# Screening of films that contain magnesium for a set ionisation energy

Here, 14 films that contain magnesium are candidates, and the task is to find one whose ionisation energy is 7.495 eV, within 0.100 eV. Ionisation energy is calculated for each in turn with PBEsol in GPAW.

The table below lists the band gap of each candidate, taken from earlier calculations.

```
candidate	crystal structure	film	band gap (eV)
MgCdTe2(11-20)	P3m1	9.2 Å	2.074
Mg2PbSe3(001)	–	9 Å, Mg at the surface	0.270
Mg3ZnO4(110)	P4/mmm	10.6 Å	2.461
MgO(110)	rock salt	4.5 Å	1.337
MgGeP2(110)	I-42d	8.2 Å	1.008
MgF2(001)	rutile	4.6 Å	5.690
MgCdF4(100)	Cmmm	13.9 Å	3.068
MgS(10-10)	P6_3mc	10.4 Å	2.444
MgZnHgS3(11-20)	P3m1	6.0 Å	1.980
Mg5Si5Sb2As8(11-20)	–	10 Å, Sb at the surface	0.310
MgZn3S4(11-20)	P3m1	5.7 Å	2.874
MgSe(110)	zinc blende	12.6 Å	2.701
MgZnPI(11-20)	P3m1	8.5 Å	1.577
MgZn2SeS2(11-20)	P3m1	7.8 Å	2.478
```

For films that contain magnesium, earlier results indicate that the ionisation energy is mostly higher where the band gap is larger, which informs the choice of candidate.

First, MgO(110) is calculated, giving 4.480 eV. MgF2(001) follows, as its band gap of 5.690 eV is larger and the last result was too low. The result is 7.529 eV. This is within the tolerance of the target, so this crystal is the one sought.